The task is to find the biaxial strain in the (0001) plane at which SiO2 (P6_222) has a minimum direct gap of 7.542 eV, to within 0.006 eV. The calculations use HSE06@PBE in GPAW. These calculations start from structures that had already been relaxed with PBE. Only the following settings are available for runs: -2, -1, 0, +1 and +2 %.

Starting at +1 %, we find 7.595 eV. The value is above the target. With only one run we do not yet know the direction, so we try -1 % and obtain 7.538 eV. The value falls within the tolerance, so no further runs are needed. In all, the search took two runs. For the exact value of 7.542 eV, interpolation between the runs gives a setting of about -0.86 %.